### Target elastic constant C33 in crystals that contain lead

The question is which of 11 crystals that contain lead reaches an elastic constant C33 of 262.6 GPa, with a tolerance of 8.0 GPa. Candidates are calculated individually with MACE-MPA-0 in MACE. The following values of the formation energy come from earlier calculations on the candidates.

| candidate | structure | formation energy (eV/atom) |
|---|---|---|
| Ge5Sn2Pb3 | I-4m2 | 0.1658 |
| NbPbAsO6 | P312 | -1.9158 |
| Mg3PbS4 | R3m | -1.1270 |
| GaPb2 | I4/mmm | 0.0459 |
| CuPbS2 | P4/mmm | -0.0454 |
| HfAu2PbO4 | P-3m1 | -1.4279 |
| Pb5SeS4 | R-3m | -0.5482 |
| HfSi2PbO8 | I-4m2 | -2.5965 |
| CaAl2PbO6 | P4/mmm | -2.3621 |
| BaNb2PbO6 | P4/mmm | -2.4952 |
| BaPbO2 | P4/mmm | -1.8410 |

The candidates are crystals that contain lead. For such crystals that contain lead, earlier results link a higher formation energy with a lower elastic constant C33 in most cases. The choice relies on this link. Mg3PbS4 is calculated first and gives 82.9 GPa. Since the value is below the target, a crystal with a lower formation energy is chosen next. This is HfSi2PbO8 (-2.5965 eV/atom), which gives 425.5 GPa. Joining the two most recent results by a straight line indicates a formation energy of about -1.8978 eV/atom. Among those left, NbPbAsO6 (-1.9158 eV/atom) lies nearest and gives 109.1 GPa. On a linear estimate, the target corresponds to a formation energy of about -2.2460 eV/atom. Among the candidates not yet tried, CaAl2PbO6 is closest with -2.3621 eV/atom. Its result is 203.9 GPa. The result is too low, so the next candidate has a lower formation energy: BaNb2PbO6, at -2.4952 eV/atom. It gives 257.8 GPa. With this result the target of 262.6 GPa is met, and the search stops after five runs.